Finding a target density within crystals of space group P4/mbm

The question is which of 13 crystals of space group P4/mbm reaches a density of 8.8 g/cm³, within 0.2 g/cm³. I compute the candidates one by one with PBEsol in VASP 6.6.1. For all candidates, the mean atomic mass is known in advance:

```
candidate	mean atomic mass (u)
La2InRh2	119.7
WSe3	105.2
Mo3B2	61.9
SrTiO3	36.7
AlPt3	153.1
YB2C2	26.9
Zr2InCo2	83.0
Sr2NbRuO6	46.5
Pb2CBr2O3	79.3
Ti2PtSi2	69.4
Sr2HfSnO6	56.8
MoSO6	28.0
CrOsO6	42.3
```

Earlier results for crystals of space group P4/mbm show that those with a higher mean atomic mass mostly have a higher density. I used this to choose among the candidates.

The first candidate is Zr2InCo2, with a density of 8.4 g/cm³.

Since the value is below the target, I choose WSe3, whose mean atomic mass is higher at 105.2 u. Its result is 4.9 g/cm³.

Contrary to the rule of thumb, WSe3 took the value further from the target. The mean atomic mass clearly does not decide everything, and I go on. To bring the value up, I pick AlPt3, with a higher mean atomic mass (153.1 u), and get 17.5 g/cm³.

The last two results, joined by a straight line, suggest a mean atomic mass of about 120.0 u. I take La2InRh2 (119.7 u) as the nearest candidate left and get 8.8 g/cm³.

With this result, the search is complete. This is the crystal I was after.